Picking a crystal by minimum direct gap from among crystals that contain magnesium

We have 13 crystals that contain magnesium, and we want the one whose minimum direct gap comes to 5.718 eV, give or take 0.200 eV. Each candidate gets its own HSE06 calculation in VASP 6.6.1. The geometry of each crystal comes from an earlier relaxation with PBE. To guide the choice we have the mean atomic mass for all candidates, as listed here.

| candidate | structure | mean atomic mass (u) |
|---|---|---|
| CaMg2Sb2 | P-3m1 | 66.44 |
| Mg2TiSiO6 | R3 | 22.06 |
| Mg5HgTe4Se2 | P3m1 | 82.54 |
| K2Mg2SbP | P3m1 | 46.59 |
| Mg3Te2Se | P3m1 | 67.85 |
| MgCdSn2O4 | Amm2 | 54.77 |
| MgF2 | rutile | 20.77 |
| Mg4Te3Se | P-43m | 69.87 |
| Mg3ZnO4 | P4/mmm | 25.29 |
| Mg2As2O7 | C2/m | 28.22 |
| CaMg2N2 | P-3m1 | 23.34 |
| MgCdSe2 | P3m1 | 73.66 |
| MgCd3F8 | Immm | 42.79 |

Earlier results give a useful rule for crystals that contain magnesium: where the mean atomic mass is higher, the minimum direct gap is mostly smaller. We let this guide the choice. Our first choice is MgCdSn2O4, and we get 1.453 eV. With the value below the target, MgF2 is tried next for its lower mean atomic mass of 20.77 u. The result is 9.155 eV. From the last two results, a straight line says we need a mean atomic mass of roughly 35.94 u. Among the remaining crystals, MgCd3F8 is nearest with 42.79 u. Its result is 5.660 eV. This is the one, so we stop the search here.